A crystal with the target work function among films that contain copper

Which of 14 films that contain copper has a work function of 4.9 eV, within 0.1 eV? To answer this, I calculated the work function of one candidate after another with r2SCAN in VASP 6.6.1.

Each candidate's mean nearest-neighbour distance was already available from earlier calculations. I list them here.

| candidate | crystal structure | film | mean nearest-neighbour distance (Å) |
|---|---|---|---|
| MgAl2Cu(001) | Cmcm | 7.0 Å | 2.471 |
| Cu2GeSe3(010) | Imm2 | 5.8 Å | 2.340 |
| Cu2Ag(10-10) | P-3m1 | 7.0 Å | 2.515 |
| TiAlCoCu(110) | Pmm2 | 4.4 Å | 2.377 |
| CuAg(11-20) | R-3m | 5.5 Å | 2.563 |
| Cu3Pt(311) | Cu3Au type | 5.5 Å | 2.509 |
| CuS2(001) | Pa-3 | 8.6 Å | 2.147 |
| Al3Cu(111) | Cu3Au type | 9.0 Å | 2.671 |
| Ti2CuRu(110) | P4/mmm | 6.5 Å | 2.570 |
| CuAuSnBi(11-20) | P3m1 | 4.4 Å | 2.588 |
| CuPt(100) | C2/m | 6.6 Å | 2.549 |
| Zr2Cu(110) | I4/mmm | 6.8 Å | 2.743 |
| AlNiCu(110) | I4mm | 8.2 Å | 2.414 |
| NiCu2Ag(100) | I-4m2 | 7.4 Å | 2.515 |

To choose among the candidates, I relied on earlier results for films that contain copper: in these, the work function is mostly smaller where the mean nearest-neighbour distance is larger.

The work function of TiAlCoCu(110), the first candidate, is 4.6 eV. Because this is too low, I picked Cu2GeSe3(010) next, with a smaller mean nearest-neighbour distance (2.340 Å). The calculation yields 4.9 eV. That is within the tolerance of the target, and I stopped the search at this crystal.